We look for the biaxial strain in the (100) plane at which AlGa3In2Sb6 (Pmm2) has an in-plane stress of 1.1 GPa. A deviation of up to 0.2 GPa is accepted. Each run is a PBEsol calculation with VASP. The list of possible settings is fixed: -2.4, -1.2, +1.2 and +2.4 %. Runs at other settings are not possible.

At -1.2 %, the first calculation gives -1.1 GPa. The search stands at a value that is too low. It is known that more stretching needs more tensile stress. Following that, the next setting is +2.4 %. It gives 2.2 GPa. A straight line through the last two points hits the target near +1.2 %. Running at +1.2 %, the closest setting, gives 1.0 GPa. We have our setting. +1.2 % yields 1.0 GPa, within range of 1.1 GPa, after three runs.

The runs above are summed up in the next table. Rows follow the order of the runs.

\begin{tabular}{lr}
\hline
strain (\%) & in-plane stress (GPa) \\
\hline
-1.2 & -1.1 \\
2.4 & 2.2 \\
1.2 & 1.0 \\
\hline
\end{tabular}